# Finding a crystal with a wanted minimum direct gap among crystals of space group Fd-3m

This search goes through 10 crystals of space group Fd-3m looking for a minimum direct gap of 3.5 eV within 0.1 eV. The minimum direct gap of each candidate comes from a separate PBE0@PBE calculation in GPAW 26.7.0. Structure relaxation was done in an earlier step, using PBE. For every candidate the mean atomic mass is known in advance, as shown here.

```
candidate  mean atomic mass (u)
Si3N4                      20.0
NaRhO2                     39.5
LiRhO2                     35.5
Sn3N4                      58.9
SnS2                       60.9
Ge3N4                      39.1
Ta2Pb2O7                   80.8
HfS2                       80.9
Cd2Sb2O7                   52.8
Ta2Cd2O7                   63.5
```

Among crystals of space group Fd-3m, a higher mean atomic mass has mostly gone with a smaller minimum direct gap in earlier results, and the search uses this to choose candidates.

First up is Si3N4. The calculation gives a minimum direct gap of 5.4 eV. That is too high, so we move to a crystal with a higher mean atomic mass: Cd2Sb2O7, at 52.8 u. It gives 2.6 eV. A straight line through the last two results puts the target at a mean atomic mass of about 42.3 u. Of the candidates left, NaRhO2 comes nearest with 39.5 u, and it gives 3.9 eV. Summary of the search: the results so far, together with the rule that steered it, place the wanted mean atomic mass between 39.5 u and 52.8 u. None of the candidates left untried falls within those bounds, so the search ends with no match. The closest value came from NaRhO2, at 3.9 eV.